### Finding a crystal with a given formation energy among crystals that contain selenium

We look for a crystal among 12 crystals that contain selenium whose formation energy is -0.9324 eV/atom, to within 0.0300 eV/atom. Candidates are calculated one by one with WC in SIESTA. For all candidates the mean atomic mass is already known. It is listed here.

| candidate | structure | mean atomic mass (u) |
|---|---|---|
| Ge3Se2O4 | C2 | 48.87 |
| BaCu2Se2 | I4/mmm | 84.47 |
| Sn3Te2Se | I4/mmm | 115.05 |
| Mg2Mn2Te3Se | P3m1 | 77.53 |
| ZnCu2GeSe2S2 | Pmn2_1 | 60.90 |
| Ta3VSe10 | Amm2 | 98.82 |
| Cd2HgTe2Se | P3m1 | 126.60 |
| Al2AgAsSe2 | I-4m2 | 65.78 |
| InAgSe2 | R-3m | 95.16 |
| BiSbSe3 | C2 | 113.53 |
| Al2GaInTe3Se | Immm | 87.53 |
| AlCuSe2 | Pmn2_1 | 62.12 |

Among crystals that contain selenium, a higher mean atomic mass has mostly gone with a higher formation energy in earlier results. We use this to pick the next candidate.

1. Starting with Al2AgAsSe2, we obtain -0.5179 eV/atom.
2. Since the result exceeds the target, the next choice is Ge3Se2O4, whose mean atomic mass of 48.87 u is lower. It yields -0.9385 eV/atom.

So this is the crystal that was looked for, and no further candidates need to be checked.